This search concerns ScN (rock salt). We want its maximum zone-centre phonon frequency without LO shift to come to 330.7 cm⁻¹, within 2.0 cm⁻¹, by choosing the biaxial strain in the (001) plane. Each setting is calculated with r2SCAN in the unnamed plane-wave code. Only a fixed set of settings is available. These are 0, +0.75, +1.5 and +2.25 %.

The first run is at 0 %. It gives 301.0 cm⁻¹. The first run used the setting at one end of the range, and its result was too low. Only settings on one side of it are left. The next run uses +1.5 %. It gives 331.1 cm⁻¹. This value is close enough to the target. No further runs are needed.